The share of Cd replaced by Zn is varied until the shear modulus of CdO (rock salt) lies within 1.00 GPa of 66.26 GPa. The shear modulus is obtained with r2SCAN in the unnamed code. Only the settings 0, 25, 50, 75 and 100 % are available for calculation.

Run 1 is at 100 % and gives 74.63 GPa. At the starting setting, which lies at one end of the range, the value came out too high. All remaining candidates lie on one side of this setting. Of these, 50 % was run next. Its result is 60.39 GPa.

Drawing a straight line through the last two runs gives about 71 %. At 75 %, the nearest available setting, the result is 66.31 GPa. At 75 %, the result of 66.31 GPa meets the target. This required three runs.

The table below summarizes the runs described above in their original sequence.

```
share replaced (%)  shear modulus (GPa)
100                               74.63
50                                60.39
75                                66.31
```